For HfSeS (P3m1), the pressure that gives a lattice parameter a of 3.62 Å, within 0.01 Å, is sought with PBE+D3(BJ) calculations in VASP. Runs can be made at 0, 0.5, 1 and 2 GPa and at no other settings.

Starting at 0 GPa gives 3.66 Å. The current value is too high. As pressure usually shortens the lattice parameters, the search steps to 1 GPa and obtains 3.64 Å. On a straight line through the last two points, the target lies at about 2.00 GPa. A run at the nearest setting, 2 GPa, gives 3.62 Å. That is close enough to 3.62 Å, within tolerance, so no further run is made.